## Searching crystals of three elements for a given maximum zone-centre phonon frequency without LO shift

This entry searches 14 crystals of three elements for one with a maximum zone-centre phonon frequency without LO shift of 643 cm⁻¹, within 20 cm⁻¹. Each candidate is calculated in turn with LDA in VASP.

Each candidate's mean atomic mass is already available, as listed here.

| candidate | mean atomic mass (u) |
|---|---|
| GeSnS2 (P4/mmm) | 63.86 |
| VRuO4 (P2_1/c) | 36.00 |
| BaCa2Bi2 (P-3m1) | 127.09 |
| Al3As2P (I-4m2) | 43.63 |
| CuAuSn2 (P-3m1) | 124.48 |
| Sc3ZnO (Pm-3m) | 43.25 |
| Al5AsP4 (R3m) | 33.37 |
| SrTiO3 (cubic perovskite) | 36.70 |
| Si3Ge3N8 (C2) | 29.59 |
| ZrHfSi2 (Pmmm) | 81.47 |
| ScIn3O6 (R3) | 48.54 |
| GeSnSe2 (Cm) | 87.32 |
| W2MoSi6 (C222) | 70.24 |
| Al2CuIr (Heusler) | 77.43 |

In earlier results for crystals of three elements, the ones with a higher mean atomic mass mostly had a lower maximum zone-centre phonon frequency without LO shift. This serves as a guide for the search.

A first calculation for Sc3ZnO yields a maximum zone-centre phonon frequency without LO shift of 549 cm⁻¹. Too low. Moving to a lower mean atomic mass, the next choice is Si3Ge3N8 (29.59 u), which yields 926 cm⁻¹. A linear estimate from the last two results points to a mean atomic mass of about 39.84 u. SrTiO3, at 36.70 u, is the nearest of those left, and its result is 559 cm⁻¹. Drawing a straight line through the two latest results, the target should lie near a mean atomic mass of 35.07 u. The closest remaining candidate is VRuO4 (36.00 u), which yields 646 cm⁻¹. The result falls within the tolerance, so this crystal is the answer and no more candidates need checking.